Here we search 12 crystals of space group Pm for a Debye temperature of 167 K, allowing 20 K. The calculations use PET-OMAD-S in UPET and treat one candidate at a time.

The table below summarizes the volume per atom of each candidate, taken from earlier calculations.

```
candidate       volume per atom (Å³)
Sc3Ga3In2N8                     13.4
Cu3PS4                          17.0
HfTi3Si2Ge2                     15.6
Ti5Pt3Si8                       14.4
Cd10Te8SeS                      32.6
WMoSn2O10                       15.9
ZrTiSiGe                        16.4
AlIn5Sb4N2                      25.8
Hf5Pt3Si8                       15.9
Al5In3Sb3As2P3                  25.9
Al3GaInB3N8                      9.2
Si4GeSnN8                       11.7
```

Among crystals of space group Pm, a larger volume per atom has mostly gone together with a lower Debye temperature in earlier results. This helps us decide which candidate to try next.

1. The calculation for Al3GaInB3N8 comes first and gives 808 K.
2. That lies above the target, so we look for a larger volume per atom. The choice is Cd10Te8SeS, whose volume per atom is 32.6 Å³, and the result is 165 K.

Since this falls within the tolerance, this crystal is the answer, found after two runs.